The target is a band gap of 1.628 eV, within 0.200 eV. The candidates are 16 crystals with the wurtzite structure. One candidate at a time is calculated with r2SCAN in VASP 6.6.1. The crystal structures had been relaxed beforehand with PBEsol. The candidates and their known mean atomic masses are listed below.

```
candidate  mean atomic mass (u)
AlSb                      74.37
SiGe                      50.36
ZnTe                      96.49
HgTe                     164.09
ZnS                       48.72
AlN                       20.49
InAs                      94.87
GaSb                      95.74
HgSe                     139.78
TaN                       97.48
IrSi                     110.15
AlP                       28.98
BN                        12.41
MgO                       20.15
MgTe                      75.95
CdS                       72.23
```

For crystals with the wurtzite structure, the mean atomic mass and the band gap tend to move in opposite directions. A higher mean atomic mass usually means a smaller band gap. The search uses this pattern. For IrSi, the first candidate, the band gap is 0.000 eV. A result that is too low calls for a lower mean atomic mass. The candidate CdS has 72.23 u. It yields 1.682 eV. The calculation for CdS gives 1.682 eV. That meets the target of 1.628 eV. The search took two runs.